A target maximum zone-centre phonon frequency without LO shift among crystals that contain lithium

Which of 10 crystals that contain lithium comes to a maximum zone-centre phonon frequency without LO shift of 537.01 cm⁻¹, within 20.00 cm⁻¹, is found by calculating the candidates one after another with MACE-MPA-0 in MACE.

Here is the bulk modulus for each candidate, as found in earlier calculations.

```
candidate,bulk modulus (GPa)
NaLiNb2O6 (Cmmm),134
Li4CoCuO4 (P2/m),82
NaLiTa2O6 (Cmmm),144
Li2TaAsO6 (R-3),158
SrLiNb2O6 (Cmmm),154
Li2NbBiO6 (R-3),119
Li2Ga2CdSn (R3m),35
Li2NbOsS6 (R-3),60
LiGa2Ag (Heusler),53
LiAg3Cl4 (C2/m),34
```

The choice of candidates is guided by what earlier results show for crystals that contain lithium: a higher bulk modulus usually comes with a higher maximum zone-centre phonon frequency without LO shift. We start with NaLiTa2O6. Its maximum zone-centre phonon frequency without LO shift is 895.72 cm⁻¹. To bring the value down toward the target, we take Li2NbOsS6, with a lower bulk modulus of 60 GPa. Its result is 390.09 cm⁻¹. Joining the last two results with a straight line points to a bulk modulus near 84 GPa. The closest remaining candidate is Li4CoCuO4, at 82 GPa, which yields 549.07 cm⁻¹. This result is within the tolerance, and so this crystal is the answer to the search.